This search looks for the biaxial strain in the (001) plane at which the density of Zr2HfNbO8 (P-4m2) comes to 6.97 g/cm³, within 0.02 g/cm³. Each run uses PBE in VASP. Only the values -1.5, -0.75, 0, +0.75 and +1.5 % can be sampled in the calculations.

At 0 %, the first run gives 7.15 g/cm³. The last value was too high. It is known that stretching a crystal usually lowers its density. This points to +1.5 % as the next setting. The run gave 6.98 g/cm³. The result is within the tolerance, so the search stops. In total we made two runs.